# Screening crystals of space group Fm-3m by density of states at the Fermi level

The search covers 8 crystals of space group Fm-3m and seeks a density of states at the Fermi level of 0.207 states/eV per atom, within 0.005 states/eV per atom, using PBEsol in Quantum ESPRESSO for one candidate after another. The following table gives the mean nearest-neighbour distance of each candidate from earlier calculations.

| candidate | mean nearest-neighbour distance (Å) |
|---|---|
| Cs2HgBiF6 | 2.50 |
| Rb2HgBiF6 | 2.49 |
| TiTaPb2O6 | 2.15 |
| CuW3 | 2.68 |
| TaSnPb2O6 | 2.18 |
| K2HgBiF6 | 2.48 |
| Sr2TiTaO6 | 2.14 |
| TaW3 | 2.75 |

The search relies on a trend from earlier results for crystals of space group Fm-3m: where the mean nearest-neighbour distance is larger, the density of states at the Fermi level is mostly higher as well.

The first result, for Rb2HgBiF6, is 0.330 states/eV per atom.

The result exceeds the target. The search moves to a smaller mean nearest-neighbour distance and takes TaSnPb2O6 (2.18 Å), which gives 0.313 states/eV per atom.

That is too high, so the next candidate has a smaller mean nearest-neighbour distance: Sr2TiTaO6, with a mean nearest-neighbour distance of 2.14 Å. It gives 0.207 states/eV per atom.

This crystal is the one the search looks for, so the search stops here.